# On the share of Cd replaced by Mg at which Cd6Te5Se (P31m) attains a set density

The search concerns Cd6Te5Se (P31m): which share of Cd replaced by Mg gives a density of 4.6 g/cm³, within 0.1 g/cm³? It is carried out with PBE in VASP. Only the settings 0, 16.7, 50, 83.3 and 100 % can be used for runs.

A first run at 83.3 % gives 3.9 g/cm³. This lies below the target. For a second point, the run at 100 % gives 3.6 g/cm³. A straight line through the two latest results meets the target at about 44 %. The setting 50 % is taken as nearest and gives 4.6 g/cm³. This result lies within the tolerance, so no further runs are needed. Total: three runs.